For Zr2SeN2 (P6_3/mmc), we want the share of Se replaced by Te at which its lattice parameter a equals 3.6265 Å within 0.0020 Å. Runs with PBEsol in Quantum ESPRESSO settle this. Only the settings 0, 25, 50, 75 and 100 % were available for the calculations.

The search begins at 25 %, with a result of 3.6386 Å. That is too high, and one run does not tell us which way to go, so a second run follows at 0 %. It gives 3.6260 Å. That is close enough to the target of 3.6265 Å, and the search stops after two runs.